At which biaxial strain in the (001) plane does the density of Au (fcc) equal 18.706 g/cm³, within 0.006 g/cm³? The question is answered by r2SCAN calculations in VASP. Runs are restricted to the settings -2.25, -1.5, -0.75 and 0 %.

The initial run is made at 0 % and gives 18.619 g/cm³. At this stage the result was too low. It is known that stretching a crystal usually lowers its density. Accordingly, the search moved to −1.5 %, where the calculated value was 18.703 g/cm³. This satisfies the tolerance. In total the search comprised two runs.